## A crystal with the wanted Debye temperature among crystals that contain gallium

Among 9 crystals that contain gallium, I'm looking for one whose Debye temperature comes to 882.5 K, within 20.0 K. Method: PET-OMat-S in UPET 0.3.1, one candidate per run. The candidates, with their mean atomic mass, which is known already:

| candidate | structure | mean atomic mass (u) |
|---|---|---|
| ScAl2GaN4 | P4/mmm | 28.08 |
| GaCu4Ag2Sn | Amm2 | 82.29 |
| Sc4GaInN6 | Cm | 37.37 |
| AlGa5Bi6 | Cm | 135.79 |
| Ga8AuSb | C222 | 87.65 |
| GaPt9Sn2 | P-3m1 | 171.91 |
| Ga2FeO4 | spinel | 37.04 |
| ScGa5N6 | P-4m2 | 39.80 |
| GaN | zinc blende | 41.87 |

For crystals that contain gallium, previous results show the Debye temperature is mostly lower where the mean atomic mass is higher. We use this to pick the next candidate. Starting with AlGa5Bi6, the calculated Debye temperature is 173.4 K. The result is below the target, so the next candidate should have a lower mean atomic mass. ScAl2GaN4 has 28.08 u and comes out at 879.8 K. That matches the target of 882.5 K, and the search is done after two runs.